The search covers 12 crystals that contain tin and stops at one whose Young's modulus is 44.0 GPa, within 7.0 GPa. Calculations use SevenNet-0 in SevenNet, one candidate per run. Earlier calculations give the mean nearest-neighbour distance of each candidate, listed below.

```
candidate	mean nearest-neighbour distance (Å)
SnPb3S4 (P4/mmm)	2.962
Cu3Ag3Sn2 (Pm)	2.782
Ge5SnN8 (F-43m)	1.989
NiCu4AgSn2 (Pm)	2.637
SrCaPd8Sn4 (I422)	2.794
CoCuSn2 (Pnnm)	2.601
Au5PdSn6 (P-3m1)	2.845
GeSn2N4 (R3m)	2.036
Mg2SiSnP4 (I-4)	2.380
Ba3Nb2SnO9 (P-3m1)	2.255
SrTi2SnO6 (Fm-3m)	2.137
BaCaSn2O6 (P4/mmm)	2.221
```

Among crystals that contain tin, a larger mean nearest-neighbour distance mostly goes with a lower Young's modulus, according to earlier results. This guides the choice of candidates. For Ba3Nb2SnO9, the first candidate, the result is 174.5 GPa. Since the value is above the target, a crystal with a larger mean nearest-neighbour distance is chosen next. This is SrCaPd8Sn4, at 2.794 Å, and it gives 48.6 GPa. That is within the tolerance, which ends the search with this crystal.